I wanted to find, among 12 crystals of space group C2/m, one with a maximum zone-centre phonon frequency without LO shift of 260.7 cm⁻¹ give or take 20.0 cm⁻¹. Each candidate was calculated in turn with LDA in SIESTA. The table below gives the known mean atomic mass of each candidate.

```
candidate,mean atomic mass (u)
SrW2O6,61.3
Sc4InN5,36.5
Hf2In2O7,63.5
YSc2N3,36.8
SnPb4Te3S2,139.4
GaAlSb2,85.1
TiNbMo2,83.2
Sr2HfPbO6,65.7
NiCu7,62.9
Li5TaO5,26.9
BiSbSe3,113.5
TiSnS4,49.1
```

I chose the next candidate using a trend from earlier results: for crystals of space group C2/m, a higher mean atomic mass mostly means a lower maximum zone-centre phonon frequency without LO shift. I began with SnPb4Te3S2. Its maximum zone-centre phonon frequency without LO shift comes out at 190.8 cm⁻¹. The value is too low, so BiSbSe3 is tried next for its lower mean atomic mass of 113.5 u. It gives 185.6 cm⁻¹. That result for BiSbSe3 goes against the trend, so the mean atomic mass alone doesn't decide it. I continued from this point. To bring the value up, GaAlSb2 is chosen for its lower mean atomic mass (85.1 u). Result: 258.0 cm⁻¹. So this is the crystal I was looking for.